Which of 13 crystals of space group Pa-3 comes to a transverse speed of sound of 2.532 km/s, within 0.090 km/s? Calculations with MACE-MPA-0 in MACE, made one candidate at a time, answer this.

Earlier calculations give the mean nearest-neighbour distance for every candidate, as shown below.

| candidate | mean nearest-neighbour distance (Å) |
|---|---|
| SnP2 | 2.33 |
| PtP2 | 2.27 |
| PdSe2 | 2.50 |
| CoSb2 | 2.57 |
| NbO2 | 2.10 |
| RuO2 | 2.02 |
| IrO2 | 2.03 |
| TaO2 | 2.08 |
| PtSb2 | 2.72 |
| PtAs2 | 2.47 |
| PdTe2 | 2.77 |
| MoP2 | 2.31 |
| AlP | 2.33 |

In earlier results for crystals of space group Pa-3, those with a larger mean nearest-neighbour distance mostly had a lower transverse speed of sound. I relied on this when choosing the next candidate. I began with RuO2, which gave 3.961 km/s. To bring the value down, I chose PdSe2, whose mean nearest-neighbour distance is larger at 2.50 Å. Its result was 1.856 km/s. With the result too low, a smaller mean nearest-neighbour distance was called for, and PtP2 (2.27 Å) came next, giving 3.462 km/s. This is too high, so I turned to a crystal with a larger mean nearest-neighbour distance: PtAs2, whose mean nearest-neighbour distance is 2.47 Å. It gave 2.622 km/s. That places the crystal within the tolerance, and the search among the candidates ended there.